Biaxial strain in the (0001) plane required for a given in-plane stress in Ca6MgTl (R-3m)

For Ca6MgTl (R-3m), the biaxial strain in the (0001) plane is varied until the in-plane stress comes to 1.63 GPa within 0.20 GPa. Method: r2SCAN, program: VASP. Calculations can be carried out at -3, -1.5, +1.5 and +3 % and at no other settings.

At +1.5 %, 0.81 GPa is obtained. The value so far is too low. Since more stretching needs more tensile stress, the next setting was taken on the side this indicates: +3 %, which gave 1.52 GPa. This meets the target: +3 %, with 1.52 GPa, after two runs.